Let's find which of 10 crystals of space group F-43m that contain tin reaches a Fermi velocity of 2.854 ×10⁵ m/s, within 0.200 ×10⁵ m/s. The Fermi velocity of each candidate comes from PBE in VASP 6.6.1, one at a time. Each candidate's mean nearest-neighbour distance is already known from earlier calculations, and the table shows them.

```
candidate  mean nearest-neighbour distance (Å)
CuAgPtSn                                 2.796
CuPdPtSn                                 2.749
CuAgAuSn                                 2.868
MnAlCoSn                                 2.704
Li2AgSn                                  2.854
InCuPtSn                                 2.918
InAu2Sn                                  3.069
Ni2AuSn                                  2.708
MnInNiSn                                 2.881
InAuPtSn                                 2.976
```

Among crystals of space group F-43m that contain tin, a larger mean nearest-neighbour distance has mostly gone with a higher Fermi velocity in earlier results, so we can use the mean nearest-neighbour distance as a guide.

We start with InAu2Sn, and its Fermi velocity comes out at 11.148 ×10⁵ m/s.

The result is above the target, so we pick a crystal with a smaller mean nearest-neighbour distance, namely MnAlCoSn at 2.704 Å, and get 2.875 ×10⁵ m/s.

This is close enough to the target of 2.854 ×10⁵ m/s, so the search can stop with this crystal.